**Band gap of SiGeO4 (P2_12_12) as a function of pressure**

At which pressure does the band gap of SiGeO4 (P2_12_12) equal 3.090 eV, within 0.020 eV? The question is answered by PBE calculations in VASP. The admissible settings for a run are limited to 0, 2, 4 and 8 GPa.

The first run, at 0 GPa, gives 2.869 eV.

The value from the first run was too low, and that run already used an extreme setting. So the search can only go one way. 4 GPa comes next and gives 3.076 eV.

This satisfies the tolerance. In total the search comprised two runs.